The question now is at which biaxial strain in the (10-10) plane the strain normal to the plane of ScAl2InO6 (R3) reaches 0.686 %, to within 0.100 %. I answer it with PBEsol calculations in VASP. I can only run the calculation at -2, -1, +1 and +2 %, so I will restrict the search to these settings.

To start, I take −2 % and get 1.489 %. So far the result is too high, and I know that a crystal that is stretched in a plane usually gets thinner across it. That points me to +1 %. It gives −0.693 %.

A straight line through the last two runs reaches the target at about −0.9 %. The nearest setting available is −1 %, which gives 0.727 %. This is near enough to 0.686 %, and the search is finished.